Which of 11 crystals of space group Pm has an effective hole mass of 0.55 mₑ, within 0.05 mₑ? The effective hole mass is calculated for one candidate at a time. The calculations use r2SCAN in VASP 6.6.1.

The table below shows the band gap for each candidate. These values come from earlier calculations.

```json
[
  {"candidate": "Fe2TeSe3", "band gap (eV)": 0.459},
  {"candidate": "La2Sc2N3F3", "band gap (eV)": 1.798},
  {"candidate": "Si5SnN8", "band gap (eV)": 3.559},
  {"candidate": "ZrGe2SnO6", "band gap (eV)": 2.703},
  {"candidate": "MgZn5Cd2O8", "band gap (eV)": 0.910},
  {"candidate": "LaLu2YO6", "band gap (eV)": 4.069},
  {"candidate": "Mg2BeCd2HgSe6", "band gap (eV)": 1.542},
  {"candidate": "Sc3Al3GaBN8", "band gap (eV)": 2.719},
  {"candidate": "ScAl3Ga4N8", "band gap (eV)": 3.197},
  {"candidate": "Pb8Te3SeS4", "band gap (eV)": 0.692},
  {"candidate": "AlIn3Sb4", "band gap (eV)": 0.449}
]
```

For crystals of space group Pm, earlier results link two properties. When the band gap is larger, the effective hole mass is mostly larger. The search follows this trend.

The first candidate is LaLu2YO6. Its effective hole mass comes out at 1.19 mₑ.

The result is above the target. A crystal with a smaller band gap is needed. ZrGe2SnO6 has a band gap of 2.703 eV, and it gives 1.19 mₑ.

The value is too high. The next crystal, MgZn5Cd2O8, has a smaller band gap: 0.910 eV. It gives 0.56 mₑ.

This crystal meets the target of 0.55 mₑ. The search is complete.